## TiNbO4 (I-4m2): finding the biaxial strain in the (001) plane that gives a target volume per atom

This study searches for the biaxial strain in the (001) plane that brings the volume per atom of TiNbO4 (I-4m2) to 12.67 Å³, to within 0.01 Å³, using PBE calculations in VASP. Runs can be performed at -0.8, 0, +0.8 and +1.6 %, and at no settings in between.

At 0 %, the first calculation gives a value of 12.57 Å³. At this point the result is too low. It is known that stretching a crystal usually gives it more volume. This points the search toward +1.6 %, where the value is 12.67 Å³. Since this falls within the tolerance, the search is finished.